Screening crystals that contain gallium for a given Debye temperature

The task is to find, among 11 crystals that contain gallium, a crystal with a Debye temperature of 569 K, within 10 K. We calculate the Debye temperature for one candidate after another, with PET-OMAD-S in UPET.

Before starting, it helps to recall the mean nearest-neighbour distance of the candidates, known from earlier calculations:

<table>
<tr><th>candidate</th><th>mean nearest-neighbour distance (Å)</th></tr>
<tr><td>ScAlGa (Imma)</td><td>2.77</td></tr>
<tr><td>AlGa2In3Sb6 (C2)</td><td>2.71</td></tr>
<tr><td>Al2GaSb2P (Cm)</td><td>2.46</td></tr>
<tr><td>Ga6PN5 (P31m)</td><td>1.98</td></tr>
<tr><td>GaInAg2Te4 (I-4)</td><td>2.69</td></tr>
<tr><td>Mg2AlGaAu4 (P-3m1)</td><td>2.69</td></tr>
<tr><td>AlGa4InN6 (P3m1)</td><td>1.95</td></tr>
<tr><td>Y2Al2GaN5 (R3m)</td><td>1.98</td></tr>
<tr><td>Al2GaAs2N (I-4m2)</td><td>2.21</td></tr>
<tr><td>Al2GaCu3S6 (C2/m)</td><td>2.19</td></tr>
<tr><td>Ga7Sb3AsP3 (R3)</td><td>2.43</td></tr>
</table>

For crystals that contain gallium, earlier results suggest a simple trend: the mean nearest-neighbour distance and the Debye temperature tend to move in opposite directions, so a larger mean nearest-neighbour distance mostly means a lower Debye temperature. We let this trend guide the search.

1. Our starting candidate is Ga7Sb3AsP3. Its Debye temperature turns out to be 306 K.
2. This is too low, so we turn to a crystal with a smaller mean nearest-neighbour distance: AlGa4InN6, whose mean nearest-neighbour distance is 1.95 Å. It gives 565 K.

Since this falls within the tolerance, this crystal is the answer, found after two runs.